Among 12 crystals that contain aluminium, we calculate the minimum direct gap of one candidate at a time with PBE in Quantum ESPRESSO, looking for one within 0.10 eV of 1.32 eV.

Previous calculations provide a starting point: the volume per atom of each candidate, shown here.

| candidate | structure | volume per atom (Å³) |
|---|---|---|
| AlCl3 | ReO3 type | 25.835 |
| La2ScAlO6 | R-3 | 12.332 |
| AlInCu2S4 | P-3m1 | 21.080 |
| ScAl3B2N6 | P3m1 | 9.749 |
| Ti2AlCuO6 | R3 | 10.076 |
| YAlN2 | R-3m | 11.600 |
| Al3SbAsP | Imm2 | 24.591 |
| Al2GaAsN2 | P2_1 | 14.174 |
| AlB5N6 | P31m | 6.643 |
| ScAlO3 | R32 | 10.324 |
| Sc2AlGaN4 | Pm | 12.741 |
| LaScAl2O6 | R32 | 10.477 |

Past results for crystals that contain aluminium point the way, since a larger volume per atom in these crystals has mostly come with a smaller minimum direct gap.

The search begins with La2ScAlO6, giving 4.42 eV.

The value lies above the target. A crystal with a larger volume per atom should help, so AlCl3 (25.835 Å³) is next, giving 1.36 eV.

So this is the crystal we set out to find, and it took two runs to get there.